# Strain along [001] under uniaxial stress and the mean nearest-neighbour distance of NbW2MoSe8 (Pmm2)

For NbW2MoSe8 (Pmm2), the aim is a mean nearest-neighbour distance of 2.519 Å within 0.001 Å, reached by varying the strain along [001] under uniaxial stress. The runs use PBE+D3(BJ) in GPAW 26.7.0. Calculations are available only at the settings -3.6, -2.4, -1.2 and 0 %.

The opening run is made at 0 % and gives 2.538 Å. Physical reasoning fixes the next step. The present value is too high, and stretching a crystal usually moves its atoms apart, so the search continues with -2.4 %, giving 2.526 Å. The last two runs, joined by a straight line, point to roughly -3.8 %. At -3.6 %, the closest setting that can be used, the result is 2.519 Å. This value lies within the tolerance of the target, so the search stops here.

The runs are summarized below in the sequence in which they were made.

| strain (%) | mean nearest-neighbour distance (Å) |
|---|---|
| 0 | 2.538 |
| -2.4 | 2.526 |
| -3.6 | 2.519 |